Finding a match for a specified volume per atom among crystals that contain sulfur

We searched among 10 crystals that contain sulfur for one with a volume per atom of 14.47 Å³, within 0.40 Å³, calculating the volume per atom with PBE+D3(BJ) in VASP 6.6.1 for one candidate at a time. Each candidate's mean atomic mass was known beforehand and is given in the table below.

```json
[
  {"candidate": "ScSF", "structure": "P3m1", "mean atomic mass (u)": 32.00},
  {"candidate": "MoS2", "structure": "R3m", "mean atomic mass (u)": 53.36},
  {"candidate": "H7C2SN", "structure": "Cc", "mean atomic mass (u)": 7.01},
  {"candidate": "HgS", "structure": "P3_221", "mean atomic mass (u)": 116.33},
  {"candidate": "Au2S3", "structure": "P-3m1", "mean atomic mass (u)": 98.02},
  {"candidate": "WS2", "structure": "R-3m", "mean atomic mass (u)": 82.65},
  {"candidate": "RuS2", "structure": "CdI2 type", "mean atomic mass (u)": 55.06},
  {"candidate": "S3O", "structure": "Cu3Au type", "mean atomic mass (u)": 28.04},
  {"candidate": "ZrSeS", "structure": "P3m1", "mean atomic mass (u)": 67.42},
  {"candidate": "CdS", "structure": "zinc blende", "mean atomic mass (u)": 72.23}
]
```

Among crystals that contain sulfur, earlier results indicate that a higher mean atomic mass is mostly accompanied by a larger volume per atom. This relation was used to select the next candidate.

For the first candidate, CdS, we obtain a volume per atom of 25.19 Å³.

This is above the target, so we turned to a crystal with a lower mean atomic mass, namely H7C2SN (7.01 u), which gives 9.37 Å³.

A straight line through the last two results puts the target at a mean atomic mass of about 28.04 u. Of the candidates left, S3O comes nearest, with 28.04 u. It gives 12.79 Å³.

A straight line through the last two results puts the target at a mean atomic mass of about 38.37 u. Of those left, ScSF comes nearest (32.00 u), and it gives 14.21 Å³.

The crystal thus meets the target of 14.47 Å³ within the tolerance and is the one the search was aimed at.